**Crystals that contain caesium: a search by volume per atom**

The candidates are 13 crystals that contain caesium. The goal is a volume per atom of 52.60 Å³, within 1.00 Å³. We calculate the volume per atom of one candidate after another, with LDA in VASP.

Each candidate's mean atomic mass is known in advance. It is given below.

| candidate | structure | mean atomic mass (u) |
|---|---|---|
| CsPbCl3 | cubic perovskite | 89 |
| CsSnBr3 | cubic perovskite | 98 |
| Cs2AgSbCl6 | Fm-3m | 71 |
| CsTl | CsCl type | 169 |
| CsRbCl3 | cubic perovskite | 65 |
| Cs2AgSbBr6 | Fm-3m | 97 |
| CsSnI3 | cubic perovskite | 126 |
| CsI | rock salt | 130 |
| Cs2InAgBr6 | Fm-3m | 97 |
| Cs2YTlF6 | Fm-3m | 67 |
| CsPbBr3 | cubic perovskite | 116 |
| CsRb | Cmmm | 109 |
| CsH | CsCl type | 67 |

Among crystals that contain caesium, earlier results link mean atomic mass and volume per atom. A higher mean atomic mass mostly means a larger volume per atom. We pick candidates on that basis.

The first candidate is CsRbCl3. Its volume per atom comes out as 36.96 Å³. Below the target. The next candidate, Cs2AgSbBr6, has a higher mean atomic mass of 97 u. It gives 32.39 Å³. The result for Cs2AgSbBr6 moved away from the target. This goes against the rule of thumb. So the mean atomic mass is not all that counts. The search goes on. Since the value fell short of the target, CsI was chosen for its higher mean atomic mass of 130 u. Its result was 52.12 Å³. The result meets 52.60 Å³. This is the crystal we sought, found after three runs.